The aim is to find the pressure that gives HfTiN2 (P4/mmm) a maximum zone-centre phonon frequency without LO shift of 543 cm⁻¹, to within 1 cm⁻¹. We run calculations with PET-OMat-S in UPET 0.3.1 to find it. Only the following settings are possible for the runs: 0, 2, 4 and 6 GPa.

At 0 GPa, the first run gives 533 cm⁻¹. The search started at one end of the range, and the result was too low. That leaves only the settings on one side. I chose 2 GPa for the next run. The result was 540 cm⁻¹. The last change was in the right direction. It was not enough, so we go on to 6 GPa. This gives 555 cm⁻¹. The results at 2 GPa and 6 GPa are on either side of the target. We try 4 GPa, which lies between them. This gives 547 cm⁻¹. 2 GPa and 4 GPa are neighbouring settings. Their results enclose the target of 543 cm⁻¹. Still, both miss the tolerance. The nearer result is for 2 GPa, at 540 cm⁻¹. A straight line between them meets the target at about 2.9 GPa.